## Searching among crystals that contain germanium for a given band gap

Calculations with HSE06 in VASP 6.6.1 are used to find which of 10 crystals that contain germanium reaches a band gap of 1.326 eV, within 0.200 eV. We go through the candidates one by one. The crystal structures were relaxed beforehand with rev-vdW-DF2, a different method from the one used for these values. We start from what is known. The following table lists the mean atomic mass of each candidate.

| candidate | structure | mean atomic mass (u) |
|---|---|---|
| Sc2Ge2Se5 | P-3m1 | 70 |
| InGe2SbS5 | P3m1 | 60 |
| GeF2 | Pnma | 37 |
| GeTe | R3m | 100 |
| Ge3SnAsS2Cl | Pm | 64 |
| Ge2Bi3SbTe8 | Cm | 137 |
| Ge2BiSbO5 | P3m1 | 62 |
| Ga2Ge2O5 | P-3m1 | 41 |
| GeSiO3 | R-3 | 30 |
| HgGeSb2Te5 | P3m1 | 128 |

A trend from earlier results guides the choice. Among crystals that contain germanium, those whose mean atomic mass is higher mostly have a band gap that is smaller.

Our first calculation is for Ge3SnAsS2Cl. The band gap is 0.836 eV.

The value is below the target. We therefore choose InGe2SbS5, which has a lower mean atomic mass of 60 u, and obtain 1.004 eV.

That is too low, so next we pick a crystal with a lower mean atomic mass: Ga2Ge2O5, at 41 u. It gives 1.382 eV.

This is within the tolerance of the target, so this crystal is the one we were looking for.